To find the pressure that brings the lattice parameter a of ZrNb3Al2C2 (P3m1) to 3.106 Å, within a tolerance of 0.002 Å, a sequence of LDA calculations was run with SIESTA 5.4.2. Because runs can be performed only at 0, 1.5, 3 and 6 GPa, the discussion that follows is confined to these settings.

The first run, at 0 GPa, gives 3.122 Å. The result so far was too high, and since pressure usually shortens the lattice parameters, the next run used 1.5 GPa, which gave 3.113 Å. A straight line through the last two runs reaches the target at about 2.7 GPa, and the nearest available setting, 3 GPa, gives 3.105 Å. Since this meets the target of 3.106 Å within the tolerance, the search ended here, having required three runs in all.